In this example, runs with PBE in SIESTA 5.4.2 are made at different settings of thickness of a hydrogen-capped film with (001) faces until the ionisation energy of Ge (P4_32_12) lies within 0.007 eV of 5.175 eV. The setting can take only the values 5.4, 7.2, 9 and 10.7 Å, and each run uses one of these.

Starting at 10.7 Å, the calculation gives 5.044 eV. Since the first run sat at the end of the available range and fell short of the target, the remaining candidates all lie on one side. 9 Å is taken next and yields 5.093 eV.

The change was in the right direction but too small. Going on to 7.2 Å gives 5.144 eV. The direction was right, but the value is still short of the target. A run further along, at 5.4 Å, gives 5.178 eV. This agrees with the target of 5.175 eV to within the tolerance, which ends the search after four runs.